Adjusting strain along [1-100] under uniaxial stress to reach a target density in Ru6WMo (P-6m2)

Target for this search: a density of 13.442 g/cm³ for Ru6WMo (P-6m2), within 0.006 g/cm³, set by choosing the strain along [1-100] under uniaxial stress. The runs are done with PET-OMAD-S in UPET. The available settings are -2.25, -1.5, -0.75 and 0 %, and runs at settings in between are not possible.

Starting at 0 %, the calculation gives 13.319 g/cm³. So far the result is too low. It is known that stretching a crystal usually lowers its density. Following this, the search moves to -1.5 % and obtains 13.401 g/cm³. Following a linear estimate from the last two results, the target lies near -2.25 %, so the next run is at -2.25 %. It gives 13.443 g/cm³. After three runs, -2.25 % gives 13.443 g/cm³, which is close enough to 13.442 g/cm³.